## Locating a required minimum direct gap among crystals that contain scandium

Among 13 crystals that contain scandium, a crystal with a minimum direct gap of 2.63 eV, within 0.20 eV, is sought. Candidates are calculated one after another with r2SCAN, using VASP 6.6.1.

Values of the mean nearest-neighbour distance from earlier calculations are available for all candidates and are collected below.

| candidate | structure | mean nearest-neighbour distance (Å) |
|---|---|---|
| LaScO3 | R-3c | 2.149 |
| YSc5N6 | P4/mmm | 2.232 |
| LuSc3N4 | P-43m | 2.132 |
| Y3Sc2InN6 | Cm | 2.312 |
| Y2ScInN4 | P2/m | 2.346 |
| YSc2AlInN5 | Imm2 | 2.203 |
| ScInBi2O6 | R3 | 2.132 |
| NaScO2 | R-3m | 2.207 |
| ScGaIn4N6 | Cm | 2.060 |
| Sc2PbB2O7 | R32 | 1.608 |
| YScN2 | P4/mmm | 2.357 |
| ScTaO4 | Pc | 1.996 |
| YSc2In2N5 | R-3m | 2.307 |

The choice of the next candidate is guided by earlier results for crystals that contain scandium, in which a larger mean nearest-neighbour distance is mostly accompanied by a smaller minimum direct gap.

1. The first candidate is Y3Sc2InN6, with a calculated minimum direct gap of 1.03 eV.
2. Because the result lies below the target, the choice falls on a crystal with a smaller mean nearest-neighbour distance, namely LuSc3N4 (2.132 Å). The calculated value is 2.74 eV.

This lies within the tolerance, and the crystal is accordingly the one being looked for.